Among 9 crystals of space group I-42m that contain oxygen, one with an elastic constant C33 of 48 GPa within 2 GPa is searched for. Each candidate is calculated in turn with PBEsol using Quantum ESPRESSO 7.5.

For each candidate, the formation energy from previous calculations is shown in the table below.

```
candidate,formation energy (eV/atom)
Li3BiO4,-1.5148
CaLi2PbO4,-1.8705
Rb3VO8,-1.3690
Li3NbO8,-1.4370
CaLi2SiO4,-2.7730
Rb2KTaO8,-1.4878
Rb3TaO8,-1.4918
Li3VO4,-2.4047
Cs3NbO8,-1.4885
```

For crystals of space group I-42m that contain oxygen, earlier calculations indicate that the elastic constant C33 is mostly lower where the formation energy is higher. Candidates are selected with this in mind.

The first candidate is Li3VO4, with an elastic constant C33 of 97 GPa. The result is too high. Rb3VO8, whose formation energy is higher at -1.3690 eV/atom, follows and gives 48 GPa. This matches 48 GPa within the tolerance, so the search is concluded with this crystal.